The task is to find, among 14 crystals of space group I-4, a crystal whose band gap is 1.05 eV. A deviation of 0.10 eV is allowed. The calculations use PBEsol in GPAW 26.7.0 with local orbitals, one crystal after another.

Each candidate comes with a known mean atomic mass, shown in the table.

```
candidate    mean atomic mass (u)
ZnBeGeSnP4                     49
LiZnPS4                        33
Al4SbAs2P                      51
ZrSnSe4                        88
CaCu2GeTe4                     94
GeSnSe4                        85
Cu2HgSnS4                      72
AlNO4                          17
AlGaInBiSb4                   113
Cu2HgSnSe4                     95
In2CdSe4                       94
LiGa2CuS4                      42
Cu2HgSnTe4                    120
Al4Sb2AsP                      57
```

To choose, we look at earlier results for crystals of space group I-4. There, a smaller band gap mostly goes with a higher mean atomic mass.

The first candidate is AlNO4. Its band gap comes out as 5.78 eV.

The result lies above the target. So we turn to AlGaInBiSb4, which has a higher mean atomic mass of 113 u. Its value is 0.00 eV.

Draw a straight line through the last two points. It meets the target near a mean atomic mass of 96 u. The closest remaining candidate is Cu2HgSnSe4 (95 u). The result is 0.00 eV.

This is too low. So we pick a crystal with a lower mean atomic mass: Cu2HgSnS4, with 72 u. It gives 0.00 eV.

The value is below the target. The next candidate should have a lower mean atomic mass. We take Al4SbAs2P, whose mean atomic mass is 51 u. The result is 0.99 eV.

So this is the crystal we wanted. The search took five runs.